Search among crystals of two elements for a set minimum direct gap

Which of 8 crystals of two elements has a minimum direct gap of 4.242 eV, to within 0.200 eV? Each candidate is calculated in turn with r2SCAN in GPAW. All structures used here had previously been relaxed with PBEsol. Each candidate's mean atomic mass is available beforehand and is given in the table.

| candidate | mean atomic mass (u) |
|---|---|
| SiO2 (P6_222) | 20 |
| ZnSe (P4_2/mnm) | 72 |
| TiO2 (fluorite) | 27 |
| RbF (rock salt) | 52 |
| Si3Sn (P3m1) | 51 |
| PbS (rock salt) | 120 |
| Si3Ge (Imm2) | 39 |
| SiO2 (P3_221) | 20 |

Candidates are picked using a trend seen in earlier results for crystals of two elements, where a higher mean atomic mass mostly goes with a smaller minimum direct gap.

Starting with SiO2 (P3_221), the result is 6.836 eV. Since this lies above the target, the next candidate is RbF, with a higher mean atomic mass of 52 u. It gives 6.542 eV. This is too high, so a crystal with a higher mean atomic mass is tried next: ZnSe, whose mean atomic mass is 72 u. It gives 2.069 eV. The search ended without a match. Going by the results so far and the rule that guided the search, the wanted crystal should have a mean atomic mass between 52 u and 72 u, but none of the untried candidates falls within that range. The closest result was that of ZnSe, at 2.069 eV.